Which of 13 crystals that contain niobium has a density of 8.8 g/cm³ within 0.2 g/cm³? Density is calculated one candidate at a time with PBE in VASP 6.6.1.

The candidates with their known mean atomic mass:

| candidate | mean atomic mass (u) |
|---|---|
| Zr2TaNbN4 (P-6m2) | 64.0 |
| NbTeO (Cmmm) | 78.8 |
| TaNbW2C4 (P2/m) | 86.2 |
| TaNb3C2N2 (R-3m) | 64.0 |
| NbSi2C3 (Imm2) | 30.9 |
| Ta5NbS4O4 (Pm) | 85.0 |
| TaNbP2 (Imm2) | 84.0 |
| Nb2WMo2 (I4/mmm) | 112.3 |
| Ta2Nb3CN4 (P3m1) | 70.9 |
| Ba2NbBiO6 (P4/mmm) | 67.3 |
| Hf2TaNbC4 (I4/mmm) | 84.9 |
| Hf2TiNbSi4 (Pmmm) | 76.3 |
| NbMoCN (Pmn2_1) | 53.7 |

For crystals that contain niobium, earlier results link a higher mean atomic mass mostly to a higher density. The choice of candidates follows this. Ba2NbBiO6 first. Its density comes out as 6.9 g/cm³. Since the target is undershot, the next candidate is TaNbP2, whose mean atomic mass is higher at 84.0 u, and it returns 8.7 g/cm³. Close enough to 8.8 g/cm³, so this is the crystal sought.